The aim is to find, among 11 crystals of space group Imma, a crystal whose band gap is 0.47 eV, to within 0.10 eV. Candidates are calculated one after the other using LDA in CP2K. The mean nearest-neighbour distance of each candidate comes from earlier calculations and is collected in the following table.

```
candidate	mean nearest-neighbour distance (Å)
In2PTe	2.75
Si2Ge	2.35
Ge2SiN4	1.88
AlNiCu	2.44
AlCuSnO4	1.95
Zr2CO	2.26
Sn	2.99
MgGaInO4	2.02
YAlO3	1.93
Zn2SnO4	2.00
GaInCdO4	2.05
```

As a guide, earlier results show that crystals of space group Imma with a larger mean nearest-neighbour distance mostly have a smaller band gap. A first calculation for MgGaInO4 yields a band gap of 2.13 eV. Too high. Moving to a larger mean nearest-neighbour distance, the next choice is AlNiCu (2.44 Å), which yields 0.00 eV. The last two results, joined by a straight line, suggest a mean nearest-neighbour distance of about 2.35 Å. Next is therefore Si2Ge, at 2.35 Å, the nearest remaining candidate, giving 0.44 eV. So this is the crystal in question, and the search stops after three runs.